Among 14 crystals that contain nitrogen, we look for a formation energy of -1.35 eV/atom, with a tolerance of 0.08 eV/atom. The formation energy is calculated with PET-OMAD-S in UPET, one crystal after another.

The table below lists the mean nearest-neighbour distance of each candidate, taken from earlier calculations.

| candidate | structure | mean nearest-neighbour distance (Å) |
|---|---|---|
| Hf4C3N | Cmmm | 2.286 |
| Al2B3N5 | R3m | 1.623 |
| Si5GeN8 | Pm | 1.742 |
| Zr2SN2 | P6_3/mmc | 2.255 |
| Zr3Hf5N8 | Cm | 2.239 |
| TaNb2CN2 | P-6m2 | 2.210 |
| GaB2SbN2 | P3m1 | 1.681 |
| YSc4Al4InN10 | P-1 | 2.109 |
| Sc4AlInN6 | C2 | 2.166 |
| Sc2InN3 | P-3m1 | 2.247 |
| Ga4InN5 | R3m | 1.958 |
| Nb3InN4 | Pm-3m | 2.226 |
| ZnTeH4N2 | P2_1 | 1.362 |
| ZnSnAsN | R3m | 2.160 |

Among crystals that contain nitrogen, a larger mean nearest-neighbour distance has in earlier results mostly gone with a lower formation energy, and we use this to pick the next candidate.

1. The first candidate is TaNb2CN2, and its formation energy comes out as -1.03 eV/atom.
2. Too high, so we pick a larger mean nearest-neighbour distance. For Hf4C3N, with 2.286 Å, we get -1.31 eV/atom.

The search ends here, since this crystal is the one sought.